Calculations at the r2SCAN level in VASP are used here to find at which biaxial strain in the (100) plane the density of HfTiNb2C4 (C2/m) equals 8.593 g/cm³, within 0.009 g/cm³. We can run the calculations at -1.5, -1, -0.5 and 0 %, and at no other settings.

The search begins at 0 %, which gives 8.468 g/cm³.

So far the result is too low. It is known that stretching a crystal usually lowers its density. Following this, the search moves to −1 % and obtains 8.588 g/cm³. This lies within the tolerance, so the search ends here.